The target is a density of 6.806 g/cm³ for SiSn3O8 (R-3), with a tolerance of 0.010 g/cm³. The setting to be varied is the biaxial strain in the (0001) plane. All runs use rigid-ion Morse in LAMMPS 22 Jul 2025. Only the settings 0, +0.8, +1.6 and +2.4 % can be computed. Values between them are not available.

The search starts at 0 %, which gives 6.894 g/cm³. So far the result is too high. It is known that stretching a crystal usually lowers its density. The search therefore moves to +0.8 %. The value there is 6.813 g/cm³. The result is close enough to 6.806 g/cm³. The search is complete after two runs.